We searched among 14 crystals of space group P4/mmm that contain molybdenum for one with a minimum optical phonon frequency of 108.2 cm⁻¹, within 4.0 cm⁻¹, calculating the minimum optical phonon frequency of one candidate at a time with EAM in LAMMPS. From earlier calculations, the volume per atom was available for all candidates, as shown here.

<table>
<tr><th>candidate</th><th>volume per atom (Å³)</th></tr>
<tr><td>TaMo2</td><td>16.31</td></tr>
<tr><td>CoMo3</td><td>14.88</td></tr>
<tr><td>Ta5W4Mo</td><td>16.76</td></tr>
<tr><td>Co6WMo</td><td>12.26</td></tr>
<tr><td>Ta4WMo5</td><td>16.54</td></tr>
<tr><td>Ta3WMo2</td><td>16.74</td></tr>
<tr><td>Ta5Mo3</td><td>17.04</td></tr>
<tr><td>Ta3Mo</td><td>17.30</td></tr>
<tr><td>TiFe2Mo</td><td>13.78</td></tr>
<tr><td>FePt2Mo</td><td>14.27</td></tr>
<tr><td>TiMo3</td><td>15.95</td></tr>
<tr><td>PtMo</td><td>15.80</td></tr>
<tr><td>TaW2Mo</td><td>16.28</td></tr>
<tr><td>TiTaW2Mo4</td><td>16.23</td></tr>
</table>

For crystals of space group P4/mmm that contain molybdenum, earlier results indicated that a larger volume per atom mostly went with a lower minimum optical phonon frequency. We used this to choose among the candidates.

Starting with Ta4WMo5, we found a minimum optical phonon frequency of 54.6 cm⁻¹. The value lay below the target, so the search moved to a smaller volume per atom. For FePt2Mo, with 14.27 Å³, the calculation gave 69.7 cm⁻¹. Since the value was below the target, the search moved to a smaller volume per atom with Co6WMo, at 12.26 Å³, which gave 108.3 cm⁻¹. This crystal fell within the tolerance, so the search was complete after three runs.